# Screening crystals of space group P-4m2 by net spin moment per atom

Target: a net spin moment per atom of 0.16 μB, within 0.02 μB. Candidates: 15 crystals of space group P-4m2. Method: PBE in GPAW, one candidate per run.

Earlier calculations give the mean nearest-neighbour distance of each candidate:

| candidate | mean nearest-neighbour distance (Å) |
|---|---|
| Li2FeTe2 | 2.73 |
| Li2VTe2 | 2.76 |
| Zr2HfVS8 | 2.52 |
| Hf2TiTaO8 | 2.03 |
| Mn3AgN | 2.13 |
| KCrCuN2 | 2.16 |
| Zr2HfMoO8 | 2.10 |
| Mn3PdN | 2.11 |
| TiNbO4 | 1.96 |
| MgMnSe2 | 2.54 |
| Li2VS2 | 2.44 |
| Mn3NiN | 2.05 |
| Li2CrCoP2 | 2.39 |
| Mn3CuN | 2.06 |
| RbScFeN2 | 2.29 |

The choice draws on earlier results for crystals of space group P-4m2: there, a larger mean nearest-neighbour distance usually comes with a larger net spin moment per atom.

1. The search starts with Li2FeTe2, which gives 0.80 μB.
2. Above the target. Next is Zr2HfMoO8, whose mean nearest-neighbour distance is smaller at 2.10 Å, giving 0.17 μB.

The search ends here. This crystal meets the target of 0.16 μB.